### Setting the minimum direct gap of CsCu3S2 (P-3m1) by strain along [1-100] under uniaxial stress

This memo tracks a search on CsCu3S2 (P-3m1). The strain along [1-100] under uniaxial stress is varied until the minimum direct gap is 1.70 eV within 0.01 eV. All runs use PBE in VASP 6.6.1. The run grid is fixed at -4.5, -3, -1.5 and 0 %. Points between these settings cannot be run.

First run, at -1.5 %: 1.82 eV.

Too high, and one point cannot show the trend. Second run at -4.5 %: 1.70 eV. This is within the tolerance. The search ends after two runs.